# Selection by effective electron mass within a set of crystals that contain silicon

We sought to identify which of 10 crystals that contain silicon has an effective electron mass of 0.207 mₑ, to within 0.010 mₑ, by calculating the effective electron mass of one candidate at a time with PBEsol in the unnamed plane-wave code.

Values of minimum direct gap for each candidate, taken from earlier calculations, are listed below.

```
candidate	minimum direct gap (eV)
GaAuSiSe4 (I-4)	1.073
Si2GeO6 (C222)	4.637
ZrSiGe2O6 (Pmm2)	2.251
SiGeO4 (Pmn2_1)	2.900
Al2Ga2SiO8 (C2/m)	3.563
ZrSi2GeO8 (Pm)	1.544
Lu2CdSiO6 (R-3)	3.654
Si4SnC5 (I-4m2)	1.113
ZrHfSi2Se8 (I-4m2)	0.913
CaCu2SiSeS3 (Cm)	1.687
```

The selection relied on a trend seen in earlier results for crystals that contain silicon, in which a larger minimum direct gap usually accompanies a larger effective electron mass.

The search started with ZrSiGe2O6, yielding 0.376 mₑ.

To lower the value, a candidate with a smaller minimum direct gap was selected. ZrHfSi2Se8, with 0.913 eV, gave 0.208 mₑ.

ZrHfSi2Se8, at 0.208 mₑ, fulfils the criterion, and the search concluded after two runs.